## Finding the thickness of a film with (110) faces that gives MnAl (P4/mmm) a wanted net spin moment per atom

Calculations with PBEsol in GPAW 26.7.0 are used to determine the thickness of a film with (110) faces at which the net spin moment per atom of MnAl (P4/mmm) comes to 1.194 μB, within a tolerance of 0.001 μB. Runs can be made at 3.9, 7.7, 11.6 and 15.5 Å, but not at values in between or beyond these.

A first calculation at 15.5 Å returns 1.173 μB. An extreme setting was used for the first run, and the value it produced is too low. This leaves settings on one side only, and the natural next step is 7.7 Å. That run gives 1.196 μB. The target lies between the results at 7.7 Å and 15.5 Å, so the next run is at 11.6 Å, between the two. It gives 1.194 μB. Since this is within the tolerance, no further runs are needed, and the search ends after three runs.